This section describes a search: at which share of O replaced by N does the lattice parameter c of SiGe3O8 (P2/m) come to 8.8687 Å, within 0.0020 Å? The calculations were done with PBE, using Quantum ESPRESSO. Only the settings 0, 3.12, 6.25 and 12.5 % can be computed, and the search is restricted to these values.

At 6.25 %, the first calculation gives 8.8911 Å. The value is above the target. With only one point we cannot tell the direction, so we try 0 % next and get 8.8673 Å. Since this is within the tolerance, we stop here.